Calculations with PBEsol in the unnamed plane-wave code were used to determine the strain along [0001] under uniaxial stress at which the Fermi velocity of Ru (hcp) reaches 7.103 ×10⁵ m/s, within 0.010 ×10⁵ m/s. No settings other than -2, -1, 0, +1 and +2 % were considered in the calculations.

First, a run at -1 % is performed, giving 7.059 ×10⁵ m/s. As the value is too low and a single run gives no direction, a further run at -2 % is required. It gives 7.108 ×10⁵ m/s. This meets the target: at -2 %, 7.108 ×10⁵ m/s is obtained. In total, two runs were made.